# Matching a set work function within a group of films with (10-10) faces

The search looks among 13 films with (10-10) faces for one with a work function of 5.127 eV, within 0.060 eV. Each candidate is calculated in turn with LDA in Quantum ESPRESSO. The following table shows the mean nearest-neighbour distance for each candidate, taken from earlier calculations.

```
candidate	crystal structure	film	mean nearest-neighbour distance (Å)
Fe2Ni(10-10)	–	10 Å, Fe at the surface	2.31
NbSiC2(10-10)	P6_3mc	5.5 Å	1.90
Ru(10-10)	hcp	9.3 Å	2.58
NiPd(10-10)	R-3m	4.6 Å	2.40
CuSn(10-10)	NiAs type	14.1 Å	2.54
NbN(10-10)	NiAs type	5.1 Å	2.10
Ti(10-10)	P6/mmm	5.1 Å	2.73
Ta2Nb2BC(10-10)	P-3m1	5.4 Å	2.23
ZrN(10-10)	NiAs type	10.9 Å	2.22
TiMoN2(10-10)	P-3m1	12.2 Å	2.07
Pd2Ge(10-10)	P-62m	17.3 Å	2.47
Fe4Ni3Ru2(10-10)	–	10 Å, Ru at the surface	2.35
ZrTiN2(10-10)	R-3m	3.6 Å	2.03
```

In films with (10-10) faces, the mean nearest-neighbour distance and the work function mostly rise together, as earlier results show. Those with a larger mean nearest-neighbour distance thus tend to have a larger work function. This guided the search.

1. The search begins with Ta2Nb2BC(10-10), which gives 4.086 eV.
2. The value is too low. The search moves to a larger mean nearest-neighbour distance. Ru(10-10), with 2.58 Å, gives 5.096 eV.

This crystal is the one sought. The search needed two runs in total.